Which of the crystals that contain sodium reaches the target mean nearest-neighbour distance

Using optB88-vdW in SIESTA, we calculate the mean nearest-neighbour distance of 15 crystals that contain sodium one by one until one reaches 3.2410 Å within 0.0400 Å. The following table lists the mean atomic mass, known beforehand for every candidate.

```
candidate	mean atomic mass (u)
NaIn (Fd-3m)	68.91
NaLi2Bi3S6 (C2/m)	71.35
NaPb (P4/mmm)	115.09
Na5Br2Cl3 (Immm)	38.11
NaBiS2 (R-3m)	74.02
NaLiAl2Se4 (C222_1)	49.97
NaMn2InS4 (I-42m)	46.99
KNa3F4 (Pm-3m)	23.01
Na2AuAs (Cmcm)	79.47
Na6ZnSn2 (C2/m)	48.97
NaBiO3 (R-3)	55.99
Na5In3O4 (I4/mmm)	43.62
NaSrSb (half-Heusler)	77.46
Na4WMoO8 (F-43m)	35.70
BaNaZrTaO6 (F-43m)	52.85
```

Earlier work on crystals that contain sodium shows the mean nearest-neighbour distance mostly rising together with the mean atomic mass, so candidates with a higher mean atomic mass are expected to have a larger mean nearest-neighbour distance. The first candidate is Na4WMoO8, and its mean nearest-neighbour distance comes out as 1.9704 Å. Since the value lies below the target, we choose a higher mean atomic mass and calculate NaPb (115.09 u), which gives 3.4332 Å. Too high. The next candidate, NaSrSb, has a lower mean atomic mass (77.46 u) and yields 3.2898 Å. A linear estimate from the last two results suggests a mean atomic mass of about 64.65 u. Among those left, NaIn is closest with 68.91 u. Its result is 3.2266 Å. That matches the target of 3.2410 Å, and the search stops after four runs.